Log: screening films with (11-20) faces by electron affinity

Using revTPSS in VASP, I compute the electron affinity of one candidate after another among 13 films with (11-20) faces until one is at 5.15 eV to within 0.08 eV. Before these runs, the structures were relaxed with PBEsol.

Earlier calculations give the following band gaps for the candidates:

| candidate | crystal structure | film | band gap (eV) |
|---|---|---|---|
| Al2AsP(11-20) | R3m | 5.9 Å | 0.34 |
| Zn3Cd2Se2S3(11-20) | R3m | 4.0 Å | 2.68 |
| CsRbH2(11-20) | R-3m | 10.7 Å | 2.50 |
| MgHgTeSe(11-20) | P3m1 | 8.9 Å | 1.46 |
| CdHgTeSe(11-20) | R3m | 8.9 Å | 1.16 |
| Cd2PI(11-20) | P3m1 | 6.5 Å | 1.74 |
| Sn2TeSe(11-20) | R-3m | 4.3 Å | 1.13 |
| Ga5As4P(11-20) | R3m | 4.0 Å | 1.65 |
| ZnS(11-20) | wurtzite | 11.3 Å | 2.81 |
| Cd2TeSe(11-20) | R3m | 8.9 Å | 1.54 |
| Ga2In2Sb3As(11-20) | – | 9 Å, As at the surface | 1.06 |
| SrCdF4(11-20) | R-3m | 7.9 Å | 4.33 |
| Zn2TeS(11-20) | R3m | 4.0 Å | 2.89 |

For films with (11-20) faces, earlier results suggest that when the band gap is larger, the electron affinity is mostly smaller. That guides my next pick.

First run: CdHgTeSe(11-20), with an electron affinity of 4.11 eV. To bring the value up I chose Al2AsP(11-20), whose band gap of 0.34 eV is smaller. Its result is 5.17 eV. That matches 5.15 eV within tolerance, so I have my crystal.